Which pressure gives SiS2 (P2_1/c) a minimum direct gap of 4.58 eV? A result within 0.10 eV counts as a hit. Runs are made with GLLB-SC in GPAW. Before these calculations, all structures were relaxed with HSE06+D3. Settings in between cannot be run. The allowed settings are 0, 2, 4 and 8 GPa.

The first setting tried is 0 GPa. It yields 5.68 eV.

The first run was made at an extreme setting. Its result was too high. That leaves only the settings on one side. The next choice is 4 GPa, which gives 4.54 eV. The tolerance is met. The search took two runs in total.